I ask which of 14 films with (010) faces has an electron affinity of 2.5 eV, within 0.1 eV, and calculate the electron affinity one candidate at a time with HSE06+D3(BJ) in VASP. The geometries come from an earlier relaxation with PBEsol, not from the method used for the properties.

For each candidate, earlier calculations provide the band gap, which I list below.

| candidate | crystal structure | film | band gap (eV) |
|---|---|---|---|
| AlH3(010) | Pnnm | 11.0 Å | 4.0 |
| MgSnO2(010) | P2_1/m | 7.0 Å | 2.7 |
| LaCO(010) | C2/m | 7.9 Å | 4.2 |
| SrCaH4(010) | Pmc2_1 | 20.8 Å | 3.5 |
| AlB3As2P2(010) | Cm | 8.5 Å | 1.1 |
| GeSnN2(010) | Ima2 | 11.5 Å | 1.2 |
| CdHg2Te3(010) | Imm2 | 6.9 Å | 1.7 |
| MgZn3SeS3(010) | Cm | 9.7 Å | 3.7 |
| Mg4TeSe3(010) | Cm | 6.5 Å | 3.6 |
| Ga3InSbAs3(010) | Cm | 10.4 Å | 1.3 |
| Al2In3SbAs4(010) | Cm | 8.5 Å | 1.7 |
| BiSbTe2S(010) | Cm | 8.4 Å | 1.0 |
| LiAsSe2(010) | Cc | 5.4 Å | 1.7 |
| In3Sb2P(010) | Imm2 | 20.1 Å | 0.9 |

I guide the selection by a trend seen in earlier results for films with (010) faces: a larger band gap mostly comes with a smaller electron affinity.

I start with AlB3As2P2(010), whose electron affinity comes out as 4.5 eV. The result exceeds the target. I therefore choose SrCaH4(010), whose band gap is larger at 3.5 eV, and obtain 1.0 eV. Drawing a straight line through the two most recent results, I place the target at a band gap of about 2.5 eV. Among those left, MgSnO2(010) (2.7 eV) lies nearest and gives 2.5 eV. This crystal is the one sought, as its value is close enough to 2.5 eV to meet the tolerance.